Objective: find the biaxial strain in the (0001) plane at which the density of BiSbTe2Se (R3m) reaches 7.15 g/cm³, within 0.01 g/cm³. Method: PBE+D3(BJ) calculations in VASP. Only the settings -0.75, 0, +0.75 and +1.5 % can be run.

At 0 %, the first result is 7.20 g/cm³. Value so far: too high. Known behaviour: stretching a crystal usually lowers its density. Next setting: +1.5 %, result 7.11 g/cm³. From a straight line through the two latest results, the target falls at roughly +0.83 %. The closest available setting is +0.75 %. It yields 7.15 g/cm³. The target of 7.15 g/cm³ is met within tolerance, and the search stops here.